This entry records a search for the strain along [001] under uniaxial stress at which LaMg (CsCl type) has a transverse strain of −0.82 %, to within 0.08 %. All runs use PBEsol in the unnamed code. Calculations could be carried out only at the following settings: -2, -1, +1 and +2 %.

The first run, at +1 %, gave −0.39 %.

It is known that a crystal that is stretched in one direction usually shrinks across it. As the present value is too high, the search moved to +2 %, which gave −0.78 %. This result falls within the accepted tolerance around the target of −0.82 %. No further setting was tested.